The minimum direct gap of ZnGeN2 (Pna2_1) is to reach 2.413 eV, within 0.010 eV, by a suitable choice of strain along [001] under uniaxial stress. Calculations with HLE17 in VASP 6.6.1 find it. Structures: relaxed with r2SCAN before the calculations reported here. The available settings are limited to -1, 0, +1 and +2 %.

The first run, at 0 %, gives 2.502 eV. Too high. A single run does not tell the direction, so we try +1 % as well and get 2.417 eV. This is within the tolerance, and the search stops here, after two runs.